Which of the crystals that contain tantalum has the maximum zone-centre phonon frequency without LO shift we are after?

Using PBEsol in VASP, we look for a crystal with a maximum zone-centre phonon frequency without LO shift of 849 cm⁻¹, within 30 cm⁻¹, among 11 crystals that contain tantalum. The candidates are calculated one by one. The following table gives the known mean atomic mass for each candidate.

| candidate | structure | mean atomic mass (u) |
|---|---|---|
| Hf2TiTaN4 | I-4m2 | 80 |
| K2TaNbO6 | Amm2 | 45 |
| TiTaCu2 | Pmmm | 89 |
| Sr3Ta2O8 | R-3m | 58 |
| Li3TaNb2O9 | Cm | 35 |
| LiTaTe2 | P6_3/mmc | 111 |
| TaPt | Pmma | 188 |
| TaAl3O7 | C222_1 | 34 |
| TaMo3 | P4/mmm | 117 |
| Ta2O5 | Pbam | 63 |
| Ta3Ni | Cu3Au type | 150 |

Earlier results for crystals that contain tantalum show that those with a higher mean atomic mass mostly have a lower maximum zone-centre phonon frequency without LO shift. We use this to guide the choice.

For Hf2TiTaN4, our first candidate, the calculation gives 581 cm⁻¹. We need a higher result, which points to a lower mean atomic mass. K2TaNbO6, with 45 u, gives 870 cm⁻¹. This is within the tolerance, so this crystal is the one we were looking for.